Matching a target minimum direct gap within crystals of three elements

From 17 crystals of three elements, find one with a minimum direct gap of 4.9 eV, to within 0.2 eV. Candidates are calculated singly with rSCAN in GPAW 26.7.0. The crystal structures were relaxed beforehand with another method, r2SCAN.

The mean atomic mass of each candidate is already known:

```
candidate                   mean atomic mass (u)
ScAlO3 (R3c)                               23.99
KBrO3 (R3m)                                33.40
Cs3AuS (P6_3/mmc)                         125.55
NaBiF4 (R-3m)                              51.33
Ag3SCl (R3)                                78.22
AlGaO3 (R3c)                               28.94
Rb2Ni3S4 (Fmmm)                            52.81
In2ICl (P4/mmm)                            98.00
HfSi3O8 (Fmm2)                             32.56
KMgSb (P4/nmm)                             61.72
RbKTe3 (Cmc2_1)                           101.47
In2Pb2O5 (Ima2)                            80.45
CsCdBr3 (cubic perovskite)                 97.01
Pb2SeS (R-3m)                             131.36
Al3AsP2 (P3m1)                             36.30
Au3AsS3 (R3m)                             108.86
HfWO5 (Pm)                                 63.19
```

To choose the next candidate, use the trend seen earlier for crystals of three elements: those with a higher mean atomic mass mostly have a smaller minimum direct gap.

1. First comes KMgSb. Its minimum direct gap is 1.7 eV.
2. To bring the value up, ScAlO3 is taken next, since its mean atomic mass is lower (23.99 u). The result is 5.3 eV.
3. From the last two results, a linear estimate points to a mean atomic mass of about 28.18 u. Of the remaining crystals, AlGaO3, at 28.94 u, is nearest. It gives 4.8 eV.

Match found. The search is complete after three runs.